Finding the strain along [010] under uniaxial stress that gives FeCo2Ni2Ru (Pm) the wanted mean nearest-neighbour distance

Calculations with PBE in VASP were used to determine the strain along [010] under uniaxial stress for which FeCo2Ni2Ru (Pm) reaches a mean nearest-neighbour distance of 2.5076 Å, within 0.0003 Å. Calculations are available only at -1, 0, +1 and +2 %, so the answer is limited to these settings.

A first calculation at +1 % yields 2.5083 Å.

It is known that stretching a crystal usually moves its atoms apart. As the value so far is too high, the search turned to 0 %, where the result was 2.5075 Å.

That is close enough to the target, 2.5076 Å, and the search stops here after two runs.